We search 8 films that contain manganese for a maximum atomic spin moment of 3.232 μB, allowing 0.060 μB. The maximum atomic spin moment of each candidate is computed separately with PBE in CP2K. All crystals entered the calculations in structures previously relaxed with LDA.

The table lists the density of states near the Fermi level for each candidate, taken from earlier calculations.

```json
[
  {"candidate": "MnAl2Ni(110)", "crystal structure": "P4/mmm", "film": "7.8 Å", "DOS within 0.2 eV of the Fermi level (states/eV per atom)": 0.5},
  {"candidate": "MnZn3Sn2S6(110)", "crystal structure": "–", "film": "7 Å, Sn at the surface", "DOS within 0.2 eV of the Fermi level (states/eV per atom)": 0.1},
  {"candidate": "MnCrGe2(110)", "crystal structure": "Heusler", "film": "8.2 Å", "DOS within 0.2 eV of the Fermi level (states/eV per atom)": 0.6},
  {"candidate": "MnZn2Ni(110)", "crystal structure": "P4/mmm", "film": "7.4 Å", "DOS within 0.2 eV of the Fermi level (states/eV per atom)": 0.7},
  {"candidate": "MnPt3(111)", "crystal structure": "Cu3Au type", "film": "6.7 Å", "DOS within 0.2 eV of the Fermi level (states/eV per atom)": 1.0},
  {"candidate": "Mg2MnZn3S6(110)", "crystal structure": "–", "film": "7 Å, Mg at the surface", "DOS within 0.2 eV of the Fermi level (states/eV per atom)": 0.1},
  {"candidate": "MnZnS2(110)", "crystal structure": "–", "film": "7 Å, Mn at the surface", "DOS within 0.2 eV of the Fermi level (states/eV per atom)": 0.2},
  {"candidate": "MnMoN2(11-20)", "crystal structure": "P6_3/mmc", "film": "4.2 Å", "DOS within 0.2 eV of the Fermi level (states/eV per atom)": 0.7}
]
```

Candidates are chosen using a trend seen in earlier results for films that contain manganese. Those with a higher density of states near the Fermi level mostly show a smaller maximum atomic spin moment.

The first candidate is Mg2MnZn3S6(110), and its maximum atomic spin moment comes out as 4.544 μB.

This is too high, so the next candidate has a higher density of states near the Fermi level: MnAl2Ni(110), with 0.5 states/eV per atom. It gives 3.252 μB.

The result is close enough to 3.232 μB, and this crystal completes the search.